For La (fcc), the goal is a density of states near the Fermi level of 1.863 states/eV per atom within 0.030 states/eV per atom, and the thickness of a film with (001) faces that gives it is sought through LDA calculations in PySCF. Relaxation of the crystal structures had been done beforehand with r2SCAN. Only the settings 5.1, 10.3, 15.4 and 20.6 Å were available for the runs.

Starting at 15.4 Å, the calculation gives 1.684 states/eV per atom. This is too low, and one run does not show which way to go, so a second run is made at 5.1 Å. It gives 2.337 states/eV per atom. With the target bracketed by the runs at 5.1 Å and 15.4 Å, a setting in between, 10.3 Å, comes next and yields 1.882 states/eV per atom. This is within the tolerance, and the search ends after three runs.

All runs described above are listed below in the order in which they were made.

```
thickness (Å)  DOS within 0.2 eV of the Fermi level (states/eV per atom)
15.4                                                               1.684
5.1                                                                2.337
10.3                                                               1.882
```